At which biaxial strain in the (0001) plane does the maximum zone-centre phonon frequency without LO shift of Ca2N (R-3m) reach 400.2 cm⁻¹, within 2.0 cm⁻¹? This is answered with PBEsol calculations in the unnamed plane-wave code. The available settings are limited to -1.5, -0.75, 0, +0.75 and +1.5 %.

The first run, at 0 %, gives 407.7 cm⁻¹. The value is too high, and one run does not show the direction. A second run at +1.5 % gives 390.4 cm⁻¹. From a straight line through the two latest results, the target is expected near +0.65 %. At +0.75 %, the nearest setting available, the result is 399.0 cm⁻¹. The target is 400.2 cm⁻¹, and this result is within tolerance. The search ends after three runs.